The thickness of a film with (101) faces needed for a set mean nearest-neighbour distance of Zr2Si (I4/mcm)

Which thickness of a film with (101) faces brings the mean nearest-neighbour distance of Zr2Si (I4/mcm) to 2.7037 Å within 0.0020 Å? PBEsol runs in GPAW 26.7.0 decide it. Runs are possible only at 4.1, 6.2, 8.2 and 10.3 Å.

At 8.2 Å the result is 2.7092 Å. Too high, and the direction is not yet known, so a second run at 4.1 Å: 2.6826 Å. Target between 4.1 Å and 8.2 Å, so a run at 6.2 Å: 2.7034 Å. This is within tolerance, and the search ends after three runs.